Finding the biaxial strain in the (0001) plane that gives CdSnO3 (R-3) a chosen band gap

I wanted to know at which biaxial strain in the (0001) plane the band gap of CdSnO3 (R-3) reaches 0.87 eV, within 0.01 eV. I answered this with calculations using PBEsol+D3 in SIESTA. Calculations are possible at -1.5, -1, -0.5 and 0 % only, and at no other setting.

At 0 %, the first run gives 0.85 eV.

The first run was at an extreme setting and gave a value that was too low. Only settings on one side of it remain, so I continued with −0.5 %, which gives 0.91 eV. The target of 0.87 eV lies between the results for −0.5 % and 0 %, two neighbouring settings, but neither result is within the tolerance. The closer of the two is 0 %, with 0.85 eV. A straight line between the two results reaches 0.87 eV at about −0.17 %.